## Finding a wanted Young's modulus among crystals of space group P-4m2

Calculations with PBEsol in VASP 6.6.1 are run on 16 crystals of space group P-4m2, one after the other, until one has a Young's modulus of 54 GPa within 5 GPa.

Earlier calculations give the volume per atom for each candidate. These values are listed below.

```
candidate	volume per atom (Å³)
KYCdN2	21.928
B2PN	8.609
ScAlAs2	25.345
Ga2PN	15.371
Ga3InP4	21.341
Li2MgZnAs2	18.203
In4Sb3As	32.974
Co2NCl	12.172
ZrHfSn2O8	13.988
NaTiCuN2	13.775
Zn3CdSe4	23.765
Be2TeS	17.922
Hg4TeS3	27.635
GaAlSb2	28.952
BeCuS2	15.415
Cu2ICl	22.285
```

For crystals of space group P-4m2, a larger volume per atom mostly goes with a lower Young's modulus. The choice of candidate follows this.

First candidate: BeCuS2. Result: 95 GPa. This is too high. A crystal with a larger volume per atom is next: Be2TeS, with 17.922 Å³. It gives 123 GPa. The result for Be2TeS moved away from the target, against the rule of thumb. The volume per atom is not all that counts. The search continues. To bring the value down, a crystal with a larger volume per atom is chosen. This is Cu2ICl (22.285 Å³), which gives 37 GPa. Drawing a straight line through the last two results gives a volume per atom near 21.423 Å³. Next is Ga3InP4, with 21.341 Å³. It gives 116 GPa. To bring the value down, a crystal with a larger volume per atom is chosen. This is KYCdN2 (21.928 Å³), which gives 52 GPa. With 52 GPa, KYCdN2 meets the target of 54 GPa. This took five runs.